For Pb4SeS3 (R-3m), we look for the strain along [0001] under uniaxial stress at which the volume per atom equals 27.749 Å³ within 0.010 Å³. Each run uses PBE in the unnamed code. The setting must come from the list -2.4, -1.6, -0.8 and 0 %, as these are the only values at which a run is possible.

We begin at 0 % and obtain 27.818 Å³. The value so far is too high. Since stretching a crystal usually gives it more volume, the next run moves to -1.6 %, which gives 27.669 Å³. A straight line through the last two runs reaches the target at about -0.74 %. The nearest available setting is -0.8 %, and it gives 27.743 Å³. The value falls within the tolerance, which concludes the search.